### A target formation energy among crystals that contain yttrium

Calculations with optB88-vdW in SIESTA 5.4.2 are used to find which of 10 crystals that contain yttrium has a formation energy of -3.70 eV/atom, within 0.10 eV/atom. They are made for one candidate at a time. We begin from the mean nearest-neighbour distance of the candidates, available from earlier calculations and listed below.

```
candidate,mean nearest-neighbour distance (Å)
Y6ScInN8 (P2/m),2.3968
YGaN2 (R-3m),2.2854
YNbO4 (P-4m2),2.1072
LaYO3 (P3m1),2.3342
YAlO3 (R-3c),1.9778
YVO4 (I4_1/amd),1.8214
LiYZn4Ge4 (P4mm),2.6162
YTaBr7Cl (P1),2.5448
LaY2ScO6 (Cm),2.2100
Y2TiPbO6 (R32),2.0521
```

Within crystals that contain yttrium, earlier results show a larger mean nearest-neighbour distance mostly paired with a higher formation energy, and this is what guides the choice here.

1. We begin with YNbO4 and obtain -3.32 eV/atom.
2. Too high. Following the rule of thumb, we choose Y2TiPbO6, whose mean nearest-neighbour distance of 2.0521 Å is smaller, and find -3.03 eV/atom.
3. Contrary to the rule of thumb, Y2TiPbO6 lies further from the target. Evidently the mean nearest-neighbour distance is not the whole story, and we continue. To bring the value down, we move to a smaller mean nearest-neighbour distance and take YAlO3, at 1.9778 Å. The calculation gives -3.70 eV/atom.

Since the result is within the tolerance, the search has found its crystal.